This section searches 11 crystals that contain potassium for one with an elastic constant C11 of 62 GPa within 10 GPa. Each candidate's elastic constant C11 is calculated in turn with MACE-MPA-0, using MACE.

Earlier calculations give the following values of formation energy for the candidates.

```json
[
  {"candidate": "K2Si2Pb2O7", "structure": "P-3", "formation energy (eV/atom)": -2.27},
  {"candidate": "KAl9Co2", "structure": "P6/mmm", "formation energy (eV/atom)": -0.29},
  {"candidate": "KYNb2O6", "structure": "P4/mmm", "formation energy (eV/atom)": -2.71},
  {"candidate": "KFe2S6", "structure": "Fd-3m", "formation energy (eV/atom)": -0.23},
  {"candidate": "RbKSn2O3", "structure": "R-3m", "formation energy (eV/atom)": -1.56},
  {"candidate": "CsKSnCl6", "structure": "F-43m", "formation energy (eV/atom)": -1.62},
  {"candidate": "KAgO", "structure": "R3m", "formation energy (eV/atom)": -0.56},
  {"candidate": "CsKNb2O6", "structure": "P4/mmm", "formation energy (eV/atom)": -2.46},
  {"candidate": "K6BiAs", "structure": "P4/mmm", "formation energy (eV/atom)": -0.30},
  {"candidate": "K2SrC2O6", "structure": "R-3m", "formation energy (eV/atom)": -2.18},
  {"candidate": "K2BrCl", "structure": "P4/mmm", "formation energy (eV/atom)": -1.90}
]
```

Earlier results for crystals that contain potassium show that those with a higher formation energy mostly have a lower elastic constant C11, and this guides the choice of candidates. A first calculation, for CsKNb2O6, returns 291 GPa. Since the result is above the target, K6BiAs is chosen next for its higher formation energy of -0.30 eV/atom. Its result is 25 GPa. A straight line through the two most recent results gives an estimated formation energy of -0.60 eV/atom for the target. KAgO, whose formation energy of -0.56 eV/atom is the nearest available, gives 36 GPa. The value falls short of the target, so the next candidate should have a lower formation energy. RbKSn2O3, at -1.56 eV/atom, gives 67 GPa. This crystal is therefore the one being looked for.